The following runs, performed with r2SCAN in the unnamed code, seek the biaxial strain in the (001) plane that brings the in-plane stress of BaSrTi2O6 (Amm2) to -9.850 GPa, with a tolerance of 0.900 GPa. Calculations are available only at the following settings: -2.4, -1.2, +1.2 and +2.4 %.

At +2.4 %, the initial calculation yields 7.826 GPa. So far the result is too high. It is known that more stretching needs more tensile stress. The search therefore moves to -1.2 %, which yields -4.683 GPa. A linear estimate based on the last two results places the target near -2.7 %. The closest setting that can be used is -2.4 %, and it yields -9.877 GPa. This value meets the target of -9.850 GPa within the tolerance, which concludes the search.

The following table records every run discussed here, in the sequence of execution.

\begin{tabular}{lr}
\hline
strain (\%) & in-plane stress (GPa) \\
\hline
2.4 & 7.826 \\
-1.2 & -4.683 \\
-2.4 & -9.877 \\
\hline
\end{tabular}